We search 9 crystals of four elements for one with a formation energy of -0.371 eV/atom within 0.050 eV/atom, calculating the formation energy with r2SCAN+D3(BJ) in the unnamed plane-wave code for one candidate at a time.

We collect the volume per atom of the candidates, taken from earlier calculations, in the following table.

<table>
<tr><th>candidate</th><th>structure</th><th>volume per atom (Å³)</th></tr>
<tr><td>Cd2AsPSe6</td><td>R3</td><td>25.28</td></tr>
<tr><td>Al3Ga2InAs6</td><td>P31m</td><td>23.34</td></tr>
<tr><td>TiTaSi3Ge</td><td>C2</td><td>14.37</td></tr>
<tr><td>La2MgHfO6</td><td>R-3</td><td>12.94</td></tr>
<tr><td>Hf4TiSe8S2</td><td>P3m1</td><td>23.98</td></tr>
<tr><td>HfTi2CN2</td><td>I4/mmm</td><td>10.44</td></tr>
<tr><td>Al2In2As3N</td><td>Amm2</td><td>21.45</td></tr>
<tr><td>NbW2MoSe8</td><td>Pmm2</td><td>20.79</td></tr>
<tr><td>Mg2SiGeSe6</td><td>R3</td><td>21.47</td></tr>
</table>

In earlier results for crystals of four elements, the formation energy is mostly higher where the volume per atom is larger. This guides which candidate we examine next. Starting with Mg2SiGeSe6, we find a formation energy of -0.671 eV/atom. The value falls short of the target, and we choose Al3Ga2InAs6, whose volume per atom is larger at 23.34 Å³. It gives -0.499 eV/atom. The straight line through the last two results meets the target at a volume per atom of about 24.73 Å³, so Cd2AsPSe6, with 25.28 Å³, comes next. It gives -0.357 eV/atom. This crystal is the one sought, and the search ends.